## Tuning the width of the top valence band of BeS (zinc blende) by isotropic strain

The target is a width of the top valence band of 2.95 eV for BeS (zinc blende), with a tolerance of 0.02 eV. The setting varied is isotropic strain, and each point is calculated with r2SCAN in the unnamed code. No settings other than 0, +0.5, +1, +1.5 and +3 % can be run.

The first run, at +1.5 %, gives 3.15 eV.

This is too high, and one run does not show which way to go. A second run at +1 % gives 3.21 eV.

A linear estimate from the last two points gives about +3.17 %. The closest setting available, +3 %, gives 2.95 eV.

This meets the target within the tolerance, which ends the search.